# Finding the biaxial strain in the (0001) plane that gives AlGaInP3 (P3m1) a target strain normal to the plane

At which biaxial strain in the (0001) plane does the strain normal to the plane of AlGaInP3 (P3m1) reach -0.54 %, within 0.10 %? Calculations with PBEsol in the unnamed plane-wave code answer this. Calculations are available only at the following settings: -2, -1, +1 and +2 %.

We start at -1 % and obtain 0.55 %. The value so far is too high. Since a crystal that is stretched in a plane usually gets thinner across it, the next run moves to +1 %, which gives -0.53 %. Here the result meets the tolerance, and the search ends.